**Finding the pressure that brings AlGaIn2O6 (P-6m2) to a chosen mean nearest-neighbour distance**

At which pressure does the mean nearest-neighbour distance of AlGaIn2O6 (P-6m2) reach 1.957 Å, within 0.001 Å? Calculations with r2SCAN in the unnamed code answer this. We can compute the crystal only at 0, 2, 4 and 8 GPa.

The search opens at 0 GPa with a result of 1.960 Å. The value so far is too high. Since pressure usually brings the atoms closer together, the next run moves to 4 GPa, which gives 1.947 Å. With 0 GPa and 4 GPa on either side of the target, we choose 2 GPa between them and obtain 1.953 Å. The target of 1.957 Å lies between the results for 0 GPa and 2 GPa, two neighbouring settings, yet neither result falls within the tolerance. The closer one is 0 GPa, with 1.960 Å. A straight line between the two results reaches the target at about 0.9 GPa.